The task is to find a crystal with a mean nearest-neighbour distance of 2.4985 Å among 14 crystals that contain palladium. A result within 0.0200 Å counts. We run r2SCAN in VASP, one candidate at a time. Each candidate's mean atomic mass is known in advance. The table gives it:

\begin{tabular}{lrr}
\hline
candidate & structure & mean atomic mass (u) \\
\hline
BaPd2Bi2 & P4/mmm & 153.6 \\
Al4Ni3Pd & P4/mmm & 48.8 \\
PdSi & P2\_13 & 67.3 \\
Au3PdSn4 & P2/m & 146.5 \\
MgPd & P4/mmm & 65.4 \\
PdPtSi & half-Heusler & 109.9 \\
Tl2PdCl4 & P4/mmm & 93.9 \\
Pd3IrSi4 & P4mm & 78.0 \\
ZrPdF6 & R-3 & 39.0 \\
Ni2PdPtSiGe3 & Pm & 83.1 \\
ZrPd4Si & P-6 & 90.8 \\
Rb2PdCl4 & P4/mmm & 59.9 \\
Pd3Pb & Cu3Au type & 131.6 \\
ZrPdSi & half-Heusler & 75.2 \\
\hline
\end{tabular}

In earlier results for crystals that contain palladium, mean atomic mass and mean nearest-neighbour distance mostly rise together. So we pick candidates by their mean atomic mass.

Candidate one is Rb2PdCl4, with a result of 2.6189 Å. Since the value exceeds the target, the next candidate should have a lower mean atomic mass. This is ZrPdF6, at 39.0 u, which yields 2.0368 Å. Draw a straight line through the last two results. It puts the target at a mean atomic mass of about 55.6 u. Of the candidates left, Al4Ni3Pd comes nearest, at 48.8 u. It gives 2.5042 Å. So this is the crystal that matches the target of 2.4985 Å. The search ends.